# Matching a chosen minimum direct gap within crystals that contain sulfur

One at a time, 15 crystals that contain sulfur are calculated with r2SCAN+D3(BJ) in the unnamed plane-wave code until one has a minimum direct gap of 0.52 eV, within 0.09 eV.

The mean nearest-neighbour distance of every candidate is already known from earlier calculations. The values are these.

| candidate | mean nearest-neighbour distance (Å) |
|---|---|
| Sn2SeS3 (Cm) | 2.59 |
| Ga2Bi2Te3S3 (Pm) | 2.65 |
| Nb2Sn3S10 (C2/m) | 2.47 |
| H16C11S2 (P-1) | 1.18 |
| SnS2 (R-3m) | 2.57 |
| ZrS2 (R-3m) | 2.56 |
| MgCu2SiS4 (I-42m) | 2.21 |
| Cd5Te2Se2S (R3m) | 2.66 |
| Hf3SeS5 (R3) | 2.55 |
| WS2 (R3m) | 2.40 |
| H4CSN2 (Pmc2_1) | 1.14 |
| AgHgAsS3 (Cc) | 2.34 |
| ZnS (zinc blende) | 2.32 |
| AlPSe2S2 (C2) | 2.14 |
| TiSn3SeS7 (Cm) | 2.50 |

For crystals that contain sulfur, earlier results link a larger mean nearest-neighbour distance with a smaller minimum direct gap in most cases. That trend steers the choice of candidate.

The search starts with AgHgAsS3, whose minimum direct gap comes out at 1.51 eV. That is too high, so next comes a crystal with a larger mean nearest-neighbour distance: Ga2Bi2Te3S3, at 2.65 Å. It gives 0.49 eV. That result meets the target of 0.52 eV, and the search stops after two runs.